We look for the biaxial strain in the (0001) plane at which MoN (NiAs type) has a density of 9.42 g/cm³, within 0.01 g/cm³. All runs use PBEsol in Quantum ESPRESSO. Runs are possible only at -0.5, 0, +0.5 and +1 %.

Run 1 at +0.5 % gives 9.29 g/cm³.

So far the result is too low, and stretching a crystal usually lowers its density. The search therefore moves to −0.5 %, giving 9.42 g/cm³. This is close enough to the target, and the search ends after two runs.